The question taken up next concerns GaBN2 (P3m1): which thickness of a film with (11-20) faces gives it a band gap of 1.486 eV, to within 0.030 eV? It is settled by calculations with PBEsol in Quantum ESPRESSO. Calculations are available at 4.3, 5.7, 7.2 and 8.6 Å and at no other settings.

At 8.6 Å, the starting point, the result is 2.151 eV. The first run was placed at one end of the range of settings, and its result came out too high. Only settings on one side are left to try, so the search moves to 7.2 Å, which gives 2.099 eV.

The change was right in direction but too small. A run at 4.3 Å, further along, yields 1.489 eV. With this result inside the tolerance, the search stops here, having taken three runs.